The task: among 12 crystals that contain calcium, find one with a volume per atom of 10.237 Å³, within 0.500 Å³. Each candidate takes a PBE calculation in GPAW, run one after another.

Here are the candidates with their known mean atomic mass:

```
candidate	structure	mean atomic mass (u)
CaPbO2	Pmma	69.8
CaZn2Sb2	P-3m1	82.9
BaCaYNbO6	F-43m	45.5
CaCo2Ge2	I4/mmm	60.6
SrCaPt10	P6/mmm	173.2
CaLu2ZrCu4	R-3m	91.9
CaCdC2O6	R-3	27.3
Ca2CuBiO4	P4/mmm	52.1
CaNi2As2	I4/mmm	61.5
CaMnBi2	P4/nmm	128.2
SrCaLi2H6	P4/mmm	14.8
CaIr2	cubic Laves	141.5
```

Earlier results for crystals that contain calcium show that those with a higher mean atomic mass mostly have a larger volume per atom. We use this to guide the choice. The first candidate is CaPbO2, with a volume per atom of 16.767 Å³. Too high. We pick a crystal with a lower mean atomic mass, SrCaLi2H6 (14.8 u), and get 10.335 Å³. This is the crystal we were looking for.